Using CP2K with PBE, we look for the strain along [100] under uniaxial stress at which the mean nearest-neighbour distance of BaSrTa2O6 (P4/mmm) comes to 2.196 Å, to within 0.001 Å. At settings other than -1.6, -0.8, 0, +0.8 and +1.6 %, no runs can be done.

With +0.8 % as the starting point, the value is 2.200 Å.

So far the result is too high. Because stretching a crystal usually moves its atoms apart, the search turns to 0 %. The run there gives 2.199 Å.

A straight line through the last two runs reaches the target at about −2.40 %. The nearest available setting, −1.6 %, gives 2.192 Å.

Drawing a straight line through the last two points puts the target near −0.69 %, so −0.8 % comes next and gives 2.196 Å.

This falls within the tolerance, so the search for 2.196 Å ends with four runs.